The question here is at which biaxial strain in its plane the mean nearest-neighbour distance of InTe (single layer) reaches 2.794 Å, within 0.001 Å. Calculations with LDA in CP2K answer it. Since the calculations can only be done at 0, +0.5, +1 and +2 %, the question really comes down to which of these settings gets closest.

I started at 0 %, which gives 2.781 Å.

The current result is too low, and stretching a crystal usually moves its atoms apart. Putting those two together, the next setting to try was +1 %. It gave 2.787 Å.

The last two points, joined by a straight line, hit the target at about +2.17 %. The nearest setting to that is +2 %, which comes out at 2.794 Å.

That is within the tolerance, so the search stops here.

Below are all the runs described above, listed in the order I made them.

```
strain (%)  mean nearest-neighbour distance (Å)
0                                         2.781
1                                         2.787
2                                         2.794
```